Of 10 crystals of space group P3m1 that contain iodine, one with an elastic constant C11 of 43.61 GPa, within 2.00 GPa, is sought. Each candidate is calculated in turn with PET-OMat-S in UPET.

For each candidate, the formation energy is already available from earlier calculations:

| candidate | formation energy (eV/atom) |
|---|---|
| MnZnPI | −0.09 |
| MnNiPI | −0.11 |
| CuAuI2 | −0.13 |
| Mg2AsI | −0.77 |
| Ba2SbI | −1.40 |
| Ca2SbI | −1.27 |
| CoNiPI | 0.01 |
| Co2IN | 0.35 |
| MnCdPI | −0.08 |
| Zn2AsI | −0.20 |

In earlier results for crystals of space group P3m1 that contain iodine, the elastic constant C11 is mostly higher where the formation energy is higher. This is used to select among the candidates.

For MnCdPI, the first candidate, the elastic constant C11 is 54.87 GPa. The result exceeds the target. Next: Zn2AsI, whose formation energy is lower (−0.20 eV/atom). Result: 70.60 GPa. Against the rule of thumb, Zn2AsI moved the result away from the target. Formation energy alone does not decide, and the search goes on. Since the last result is too high, the next candidate has a lower formation energy: Mg2AsI, at −0.77 eV/atom, giving 76.68 GPa. Result for Mg2AsI: further from the target, against expectation from formation energy. The search continues nonetheless. Since the last result is too high, the next candidate has a lower formation energy: Ba2SbI, at −1.40 eV/atom, giving 27.64 GPa. Linear estimate from the last two results: formation energy about −1.19 eV/atom. Closest remaining candidate: Ca2SbI, at −1.27 eV/atom. Result: 42.07 GPa. This meets the target of 43.61 GPa, so the search ends with this crystal.